For Re2C (P6_3/mmc), I searched for the pressure that sets its density to 18.75 g/cm³, within 0.01 g/cm³, using PBEsol in the unnamed plane-wave code. I could only run the calculations at -2, -1, 0, 0.3, 0.7, 1.5, 3, 5, 7.5 and 10 GPa, so the answer has to come from those settings.

I started at 0.7 GPa and got 18.71 g/cm³. So far the value was too low. It is well established that pressure raises the density, so the next setting to try was 7.5 GPa, and it gave 19.00 g/cm³. By a straight line through the last two points, the target should lie around 1.64 GPa. At 1.5 GPa, the nearest setting, the result is 18.74 g/cm³. That result lies within the tolerance, so three runs were all it took.